The target is a mean nearest-neighbour distance of 2.667 Å ± 0.002 Å for AlSb (zinc blende). The biaxial strain in the (001) plane is varied and each setting is evaluated with LDA in VASP. Calculations are available only at the following settings: -1.5, 0, +1.5 and +3 %.

An initial run at 0 % gives 2.654 Å. It is known that stretching a crystal usually moves its atoms apart. As the value so far is too low, the search moves to +1.5 %, which gives 2.667 Å. This agrees with the target within the tolerance. The search ends after two runs.